Using SIESTA and LDA, we search for the strain along [1-100] under uniaxial stress at which GaS (R-3m) reaches a mean nearest-neighbour distance of 2.3221 Å within 0.0010 Å. Calculations are available only at the following settings: -3, -2, -1 and 0 %.

We begin at 0 % and obtain 2.3298 Å. Physics tells us that stretching a crystal usually moves its atoms apart. With the current value too high, the search moves to -1 %, which gives 2.3216 Å. That value lies close enough to the target of 2.3221 Å, and the search stops after two runs.